Problem: at which biaxial strain in the (001) plane does the volume per atom of Al8Ni2CuAgPt4 (Imm2) reach 14.261 Å³, within 0.010 Å³? We answer this with calculations using PET-OMat-S in UPET. The calculations are limited to the settings 0, +1, +2 and +3 %.

Start with a run at +1 %. This gives 14.164 Å³. The value so far is too low. We know that stretching a crystal usually gives it more volume. This tells us which side to search. The next setting is +2 %, and it gives 14.259 Å³. That is close enough to 14.261 Å³. No further run is needed.